**Adjusting biaxial strain in its plane to set the film height of Hf4Se3S5 (single layer)**

Target: a film height of 3.276 Å (tolerance 0.007 Å) for Hf4Se3S5 (single layer), adjusted through the biaxial strain in its plane. Method: PBEsol, CP2K. Calculations are available only at -2.4, -1.2, 0, +1.2 and +2.4 %.

The initial calculation at 0 % yields 3.263 Å. Too low. With only one run, the direction is unknown, so −2.4 % was tried next. The result is 3.332 Å.

The target is bracketed by the runs at −2.4 % and 0 %. A run at −1.2 %, between them, yields 3.297 Å. Neither −1.2 % nor 0 %, which are neighbouring settings, gives a result within the tolerance of the target, although the target of 3.276 Å lies between their results. The closer of the two is 0 %, at 3.263 Å. The target would be reached at about −0.5 % on a straight line between them.